### Matching a target band gap across crystals of space group Cm

We search 10 crystals of space group Cm for a band gap of 1.778 eV within 0.100 eV, calculating each candidate separately with revPBE in GPAW 26.7.0. A prior relaxation with PBEsol provides the crystal structures for these calculations. The table below lists the mean atomic mass of each candidate, which is already known.

| candidate | mean atomic mass (u) |
|---|---|
| TaNbVTe6 | 121.2 |
| GaInSb2 | 107.0 |
| GaInBN3 | 39.6 |
| MgZnGe2O6 | 33.1 |
| MgZnSn2O6 | 42.3 |
| MgZnSi2O6 | 24.2 |
| Al4GaInN6 | 31.4 |
| Ge2SnC3 | 50.0 |
| ZrTi3SO7 | 31.6 |
| Ga5AsP4 | 54.7 |

This trend holds for crystals of space group Cm in earlier results: as the mean atomic mass gets higher, the band gap mostly gets smaller. It guides which candidate comes next. For Al4GaInN6, the first candidate, the calculation yields 2.395 eV. Since the value is too high, we move to a higher mean atomic mass and calculate Ge2SnC3 (50.0 u), which yields 1.406 eV. The last two results, joined by a straight line, point to a mean atomic mass of about 43.0 u. Of the candidates left, MgZnSn2O6 lies closest with 42.3 u. It gives 1.726 eV. This crystal meets the target, and the search ends.